Target: a volume per atom of 27.672 Å³ for La3Si2 (P4/mbm), within 0.020 Å³. Setting: biaxial strain in the (110) plane. Method: PBE in VASP. The available settings are limited to -1.5, -1, -0.5 and 0 %.

The search opens with a run at 0 %. The result is 27.919 Å³.

The value so far is too high. Since stretching a crystal usually gives it more volume, the next run uses −1 %, which gives 27.660 Å³.

This result is within tolerance, and the search is done.